Problem: find the strain along [0001] under uniaxial stress for which the density of GaN (wurtzite) equals 6.12 g/cm³ within a tolerance of 0.01 g/cm³. Calculations use AM05 in SIESTA 5.4.2. Consider only -3, -2, -1 and 0 %, since runs at any other setting are not possible here.

A first calculation at −3 % gives 6.15 g/cm³. The current result is too high. It is known that stretching a crystal usually lowers its density. The search therefore moves to −1 %, which gives 6.08 g/cm³. A linear estimate based on the last two runs gives about −2.1 %. At −2 %, the nearest available setting, the result is 6.12 g/cm³. The value is accepted. In total, three runs were made.

The following table lists each run in turn, from first to last.

```
strain (%)  density (g/cm³)
−3                     6.15
−1                     6.08
−2                     6.12
```